For SiSb2O7 (P6_3/m), we look for the share of Sb replaced by As at which the band gap comes to 5.34 eV, within 0.08 eV. Each run is a calculation with HSEsol in VASP. These calculations start from structures that had been relaxed with r2SCAN, not with the method used for the values themselves. Calculations are available only at the following settings: 0, 25, 50, 75 and 100 %.

Our starting point is 50 %, which gives 4.14 eV. Too low, then. One result alone does not show the direction, so the next run is at 0 %. The result is 3.67 eV.

Moving in that direction made things worse, so we try 100 % on the opposite side and obtain 5.29 eV. With this, the target of 5.34 eV is met within the tolerance, and the search is complete.